To find a crystal with a mean nearest-neighbour distance of 2.4280 Å (within 0.0300 Å) among 11 crystals with the zinc-blende structure, I ran AFQMC calculations in the unnamed code with VASP 6.6.1, one candidate after another. The table below lists each candidate together with its mean atomic mass, known beforehand.

```
candidate	mean atomic mass (u)
GaSb	95.7
GeC	42.3
MgO	20.2
BAs	42.9
SnC	65.4
ZnSe	72.2
ZnS	48.7
ZnTe	96.5
MgSe	51.6
BeTe	68.3
AlAs	51.0
```

Within crystals with the zinc-blende structure, earlier results point to a larger mean nearest-neighbour distance for those with a higher mean atomic mass in most cases, so I used that as a guide.

I started with GaSb, which came out at 2.6332 Å. Being above the target, this pointed towards a lower mean atomic mass, so I took ZnSe next, with a mean atomic mass of 72.2 u, and got 2.4513 Å. So this is the crystal in question, and the search ended after two runs.